# Crystals of space group P3m1 that contain sulfur: search for a prescribed formation energy

The aim is to identify which of 10 crystals of space group P3m1 that contain sulfur has a formation energy of -0.45 eV/atom, within 0.02 eV/atom. The formation energy is calculated for one candidate at a time, using MACE-MPA-0 in MACE 0.3.16. The known values of mean atomic mass for the candidates are given below.

| candidate | mean atomic mass (u) |
|---|---|
| Cd4Te2SeS | 102 |
| ZnHgS2 | 83 |
| MgHg2SeS2 | 95 |
| Zn3HgSeS3 | 71 |
| Zn4Te2SeS | 78 |
| ZrHfTiS6 | 57 |
| Hg4Te2SeS | 146 |
| Zn6SeS5 | 53 |
| AgGaS2 | 60 |
| Mg2Zn3CdS6 | 46 |

For crystals of space group P3m1 that contain sulfur, previous results indicate that the formation energy is mostly higher where the mean atomic mass is higher. The next candidate is chosen on this basis.

Zn6SeS5 is taken as the first candidate. The calculated formation energy is -0.79 eV/atom.

Since the result falls short of the target, the next candidate should have a higher mean atomic mass. ZnHgS2, at 83 u, is selected and yields -0.44 eV/atom.

This crystal meets the criterion, and no further candidates need to be examined.